Among 13 crystals that contain germanium, we look for one with a maximum zone-centre phonon frequency without LO shift of 265.08 cm⁻¹, within 20.00 cm⁻¹, calculating the maximum zone-centre phonon frequency without LO shift with AM05 in SIESTA for one candidate at a time.

The following table collects the volume per atom for each candidate, as obtained in earlier calculations.

| candidate | volume per atom (Å³) |
|---|---|
| TaGe2Pb (Pmm2) | 25.5 |
| Mg2Ge (antifluorite) | 21.9 |
| GeSn (zinc blende) | 29.3 |
| ZnGeN2 (R3m) | 11.7 |
| MgGeN2 (P3m1) | 12.3 |
| CdGeN2 (R-3m) | 16.2 |
| SrGeN2 (P4/nmm) | 14.2 |
| HfPtGe (half-Heusler) | 19.0 |
| MgGeN2 (R3m) | 12.3 |
| GeSnO4 (Cmmm) | 11.1 |
| TiPtGe (half-Heusler) | 17.4 |
| TaGe (zinc blende) | 24.1 |
| GeSn2S3 (P-3m1) | 22.6 |

For crystals that contain germanium, earlier results indicate that the maximum zone-centre phonon frequency without LO shift is mostly lower where the volume per atom is larger. We rely on this when choosing candidates.

1. First in line is MgGeN2 (P3m1). Its maximum zone-centre phonon frequency without LO shift is 803.30 cm⁻¹.
2. Since the value is too high, the next candidate should have a larger volume per atom. We chose TaGe, with 24.1 Å³, and found 241.01 cm⁻¹.
3. Drawing a straight line through the last two points, we expect the target at a volume per atom of roughly 23.6 Å³. GeSn2S3, at 22.6 Å³, is the nearest of those remaining and gives 239.02 cm⁻¹.
4. The rule of thumb fails for GeSn2S3, whose result moved away from the target. The volume per atom is clearly not all that counts, but we keep going. To bring the result up, we pick a crystal with a smaller volume per atom, namely Mg2Ge (21.9 Å³), and obtain 267.86 cm⁻¹.

This meets the target of 265.08 cm⁻¹ within the tolerance, so the search ends with this crystal.